The question addressed is at which biaxial strain in the (001) plane the strain normal to the plane of TiSiO4 (Cmmm) comes to 0.94 %, within 0.08 %. It is answered with PET-MAD-S 1.6+D3(BJ) calculations in UPET 0.3.1. Calculations can be carried out at -1.5, -0.75, +0.75 and +1.5 % and at no other settings.

The search is started at +0.75 %, where -0.41 % is obtained.

The value obtained so far is too low. Since a crystal that is stretched in a plane usually gets thinner across it, -1.5 % was run next, and 0.90 % was obtained.

The result is close enough to 0.94 %, so the search is ended. In total, two runs were made.